The question is which of 8 crystals that contain hydrogen has a minimum direct gap of 2.508 eV, within 0.200 eV. We calculate the minimum direct gap with PBEsol in VASP, one candidate at a time. The structures weren't relaxed again. They had been relaxed with PBE before.

The table gives the mean atomic mass for each candidate, which we have already.

<table>
<tr><th>candidate</th><th>mean atomic mass (u)</th></tr>
<tr><td>LiTa2HO6 (R3)</td><td>47</td></tr>
<tr><td>NaZr2HO5 (Cm)</td><td>32</td></tr>
<tr><td>BaTiH2S2 (Pmm2)</td><td>42</td></tr>
<tr><td>AlPbH2O2F3 (P-1)</td><td>36</td></tr>
<tr><td>Rb2KScH6 (Fm-3m)</td><td>26</td></tr>
<tr><td>AlHO2 (Pnma)</td><td>15</td></tr>
<tr><td>Sc2P3H3O9 (P6_3/m)</td><td>19</td></tr>
<tr><td>SrGaGeH (P3m1)</td><td>58</td></tr>
</table>

So for crystals that contain hydrogen, the earlier results suggest a rule: when the mean atomic mass is higher, the minimum direct gap is mostly smaller. We use that to pick candidates.

The first candidate is SrGaGeH, which gives 0.254 eV.

Since that's too low, we look for a lower mean atomic mass. For AlPbH2O2F3 the mean atomic mass is 36 u, and the result is 4.592 eV.

Fitting a straight line through the last two results gives a mean atomic mass near 47 u. We pick LiTa2HO6, at 47 u, the nearest one left, and get 3.591 eV.

Think of it as an interval on the number line, from 47 u to 58 u. That's where the mean atomic mass ought to be, given the results and the rule behind the search. Every untried candidate lies outside it. The nearest point we actually reached is LiTa2HO6, at 3.591 eV, so the search ends there.